The question addressed here is what share of Sb replaced by P gives In4Sb3As (Amm2) a density of 5.4 g/cm³, allowing a deviation of 0.1 g/cm³. It is answered by calculations with PBE in VASP. Runs can be carried out at 0, 33.3, 66.7 and 100 % and at no other settings.

The value obtained at 100 %, the starting point, is 4.8 g/cm³. With the first run at the outermost setting and its value too low, only settings on the opposite side are left to consider. The next run, at 33.3 %, gives 5.2 g/cm³. Since the last change was in the correct direction but insufficient, 0 % is tried next and yields 5.4 g/cm³. The result is within the tolerance, so no further runs are needed. The search required three runs in total.